To find the biaxial strain in the (001) plane at which WMo (Cmmm) has a volume per atom of 16.191 Å³ within 0.040 Å³, runs at several settings are calculated with PBE in VASP. Calculations are available only at -2, -1, 0, +1 and +2 %.

The first run, at 0 %, gives 15.994 Å³. The value found up to this point is too low. Stretching a crystal usually gives it more volume, so the search moves to +1 %, where the result is 16.168 Å³. Since the value is now within the tolerance, no further runs are needed. The search took two runs in all.